This search looks for the share of O replaced by Cl that gives Al2Ga2SnO8 (C2/m) a lattice parameter a of 11.91 Å, within 0.01 Å. All runs use r2SCAN+D3(BJ) in the unnamed plane-wave code. Only a fixed set of settings is available for runs, namely 0, 2.5, 4.17 and 6.25 %.

The first result, at 4.17 %, is 12.01 Å. That is too high, and from one run we cannot tell which way to go, so the second run is at 6.25 %. It gives 12.04 Å. Wrong direction. We go to the other side instead, at 2.5 %, and get 11.97 Å. We are closer but not yet there, so the next run goes further, to 0 %. It gives 11.91 Å. That lands within the tolerance, so we are done after four runs.